Pd3Se2 (R32): setting the mean nearest-neighbour distance with the pressure

At what pressure does the mean nearest-neighbour distance of Pd3Se2 (R32) come to 2.485 Å, within 0.003 Å? Calculations with HSE06 in the unnamed plane-wave code answer this. The available settings are limited to 0, 2.5, 5, 7.5 and 10 GPa.

Starting at 0 GPa, the result is 2.529 Å. Our current value is too high, and pressure usually brings the atoms closer together. The search therefore moves to 2.5 GPa, which gives 2.522 Å. That moved toward the target without reaching it. The next run is further on, at 5 GPa, and gives 2.501 Å. A linear estimate from the last two runs points to about 6.9 GPa. The nearest setting we can use is 7.5 GPa, and it gives 2.483 Å. This lies within the tolerance around the target of 2.485 Å, and the search stops after four runs.